**Exercise: searching crystals of space group Cc for a wanted Young's modulus**

Which crystal has a Young's modulus of 124 GPa, within 4 GPa? There are 11 crystals of space group Cc to choose from. We calculate the Young's modulus for one at a time, with MACE-MPA-0 in MACE.

Each candidate's mean nearest-neighbour distance is known from earlier calculations and is shown in the table.

| candidate | mean nearest-neighbour distance (Å) |
|---|---|
| Na4GeO3 | 2.10 |
| Ca2MgSe3 | 2.69 |
| SrGa2O4 | 1.95 |
| Mg2SiSnO6 | 1.84 |
| Ca2MgS3 | 2.57 |
| Ca2MgTe3 | 2.91 |
| MnAgAsS3 | 2.36 |
| Na3PSe2S2 | 2.42 |
| VMnPN | 2.00 |
| Li2HgSiTeSe3 | 2.45 |
| ReMoO5 | 1.90 |

Among crystals of space group Cc, a larger mean nearest-neighbour distance mostly goes with a lower Young's modulus. This is known from earlier results, and it guides our choice.

We start with Li2HgSiTeSe3. The result is 31 GPa. The value is below the target. The next candidate should have a smaller mean nearest-neighbour distance. We take ReMoO5, whose mean nearest-neighbour distance is 1.90 Å. The result is 140 GPa. By a linear estimate, the target needs a mean nearest-neighbour distance of about 1.98 Å. The nearest crystal left is VMnPN, with 2.00 Å. Its value is 121 GPa. This matches the target of 124 GPa, so this crystal is the answer.